The question addressed here is at which share of Ta replaced by Nb the lattice parameter a of Ta (bcc) reaches 3.3176 Å, within 0.0007 Å, and it is answered by PBE calculations in VASP. Calculations are available only at 0, 25, 50, 75 and 100 %, so the answer can be given only in terms of these settings.

The first run, at 100 %, gives 3.3077 Å. With the first run at one end of the range producing a value that was too low, only settings lying on one side were left to examine. Of these, 75 % came next, and the result was 3.3107 Å. A linear estimate from the two latest runs gives about 18 % for the target, and the nearest available setting, 25 %, produces 3.3163 Å. The change went the right way without going far enough, so a run further along, at 0 %, follows. It gives 3.3199 Å. At this point the search stops without success. The results for 0 % and 25 % enclose the target of 3.3176 Å, yet these neighbouring settings both miss the tolerance. Of the two, 25 % comes closest with 3.3163 Å, and a linear estimate between them puts the target at approximately 16 %.